We calculate the band gap of 16 crystals of space group R32 one after another, with PBE in VASP, until one lands within 0.200 eV of 3.613 eV. The table gives the known mean atomic mass of each candidate.

```
candidate	mean atomic mass (u)
CsLiNb2Se6	79.9
KBe2BO3F2	17.1
BaSc2B2O7	30.1
BaHfFe2O6	52.4
Zn5Pb	89.0
Ta3Al2W3	143.5
YAl5N6	25.7
Mg2SiCO6	18.5
BaAl2SnO6	40.6
GaBiO3	65.3
In7Te10	122.3
GdGa3B4O12	30.1
Sr2SiCO6	31.1
Ca2SiCO6	21.6
SrZrAl2O6	32.9
Zn5Si	59.2
```

Among crystals of space group R32, earlier results show that a higher mean atomic mass mostly goes with a smaller band gap. This guides the choice.

The search begins with CsLiNb2Se6, whose band gap is 0.000 eV. That is too low, so the next candidate has a lower mean atomic mass: KBe2BO3F2, at 17.1 u. It gives 6.037 eV. A linear estimate points to a mean atomic mass of roughly 42.3 u. The closest remaining candidate is BaAl2SnO6, with 40.6 u. It yields 0.308 eV. The linear estimate from the last two results is a mean atomic mass of about 27.0 u. The nearest remaining candidate is YAl5N6, at 25.7 u, which gives 2.148 eV. The result falls short of the target. We move to a lower mean atomic mass and pick Mg2SiCO6 (18.5 u), which gives 4.226 eV. The result exceeds the target. We move to a higher mean atomic mass and pick Ca2SiCO6 (21.6 u), which gives 3.754 eV. This crystal is the one the search looks for, and the search ends after six runs.